## Finding the biaxial strain in the (001) plane at which FeNi (P4/mmm) reaches a chosen density

Here the aim is to adjust the biaxial strain in the (001) plane until the density of FeNi (P4/mmm) comes within 0.009 g/cm³ of 9.235 g/cm³. Each run is a calculation with EAM in LAMMPS 22 Jul 2025. Only the settings -2, -1, 0, +1 and +2 % are available for the calculations.

The first run, at 0 %, gives 9.216 g/cm³. Our result is too low, and we use what is known to decide the next step. As stretching a crystal usually lowers its density, the appropriate setting is -1 %. With it we obtain 9.263 g/cm³. No available setting gives a result within the tolerance. The neighbouring settings -1 % and 0 % give results on either side of the target of 9.235 g/cm³, yet both miss it. Of these, 0 % comes closest, with 9.216 g/cm³. Interpolating linearly between them, we would expect the target at about -0.4 %.